In this example we had 11 crystals of three elements and wanted to find one with a density of states at the Fermi level of 0.22 states/eV per atom, within 0.04 states/eV per atom. We calculated the density of states at the Fermi level with r2SCAN+SOC in the unnamed code, one candidate at a time. Before these calculations, the crystal structures had been relaxed with PBEsol. To guide the search, we used the mean atomic mass, which was already known for all candidates. The table below gives it.

\begin{tabular}{lr}
\hline
candidate & mean atomic mass (u) \\
\hline
K2WCl6 (Fm-3m) & 53 \\
ZrTiGe (Cmcm) & 71 \\
HfTiSi2 (P2\_1/m) & 71 \\
TaNbN2 (P-6m2) & 75 \\
Pt2SiGe (Pmn2\_1) & 123 \\
Al2BiP (R-3m) & 73 \\
Ga2BiSb (R3m) & 118 \\
Zn2SbI (P-6m2) & 95 \\
HfTiGe2 (P2\_1/m) & 93 \\
YAl2Si2 (P-3m1) & 40 \\
Zn2PI (P-6m2) & 72 \\
\hline
\end{tabular}

Our choice was guided by earlier results for crystals of three elements. In those, a higher mean atomic mass had mostly come with a lower density of states at the Fermi level.

1. The search started with HfTiGe2. The calculation gave 0.17 states/eV per atom.
2. This was too low, so next we chose a crystal with a lower mean atomic mass: TaNbN2, whose mean atomic mass is 75 u. It gave 0.17 states/eV per atom.
3. Too low. We moved to a crystal with a lower mean atomic mass and chose Zn2PI, at 72 u. Its result was 0.16 states/eV per atom.
4. The result for Zn2PI moved away from the target, against the rule of thumb. So the mean atomic mass was not all that mattered. We continued the search. We were below the target. Following the rule of thumb, we tried HfTiSi2, whose mean atomic mass of 71 u is lower. The result was 0.20 states/eV per atom.

Since this matched the target of 0.22 states/eV per atom closely enough, we had found the crystal we wanted.